Using PBEsol in Quantum ESPRESSO 7.5, we search for the share of Cd replaced by Be that gives CdTe (zinc blende) a Poisson's ratio of 0.345, within a tolerance of 0.006. Keep in mind that the runs are limited to 0, 25, 75 and 100 %.

We start at 100 % and get 0.224.

We started at the edge of the range and landed too low. From here the search can only go one way, so we try 25 %. This gives 0.328.

Closer, but short of the target, so the next run is at 0 %, a bit further. Result: 0.348.

That meets the target, so we stop after three runs.

For exactly 0.345, interpolation between the runs gives about 3.8 %.